Which of 12 crystals with the half-Heusler structure has a maximum zone-centre phonon frequency without LO shift of 185 cm⁻¹, within 6 cm⁻¹? We calculate the maximum zone-centre phonon frequency without LO shift for one candidate at a time, with LDA in VASP 6.6.1.

Below is the mean nearest-neighbour distance of each candidate, as found in earlier calculations.

```
candidate  mean nearest-neighbour distance (Å)
HfPtGe                                   2.626
AlCuRh                                   2.414
NiPtSi                                   2.388
MgAgSb                                   2.776
CdAgSb                                   2.809
LuPtBi                                   2.828
TiAlCu                                   2.467
AlCuAg                                   2.499
SrClF                                    2.750
NaAlGe                                   2.705
NiPdSi                                   2.376
ZrPtSi                                   2.618
```

Among crystals with the half-Heusler structure, a larger mean nearest-neighbour distance mostly goes with a lower maximum zone-centre phonon frequency without LO shift. Earlier results show this. It guides our choice.

Our first choice is CdAgSb. The calculated maximum zone-centre phonon frequency without LO shift is 139 cm⁻¹.

This is too low. So we pick a crystal with a smaller mean nearest-neighbour distance: NaAlGe, with 2.705 Å. It gives 274 cm⁻¹.

A linear estimate through the two most recent results gives a mean nearest-neighbour distance of about 2.774 Å. Of the candidates still available, MgAgSb lies nearest at 2.776 Å, and its result is 185 cm⁻¹.

The result for MgAgSb, 185 cm⁻¹, lies within the tolerance. We stop after three runs.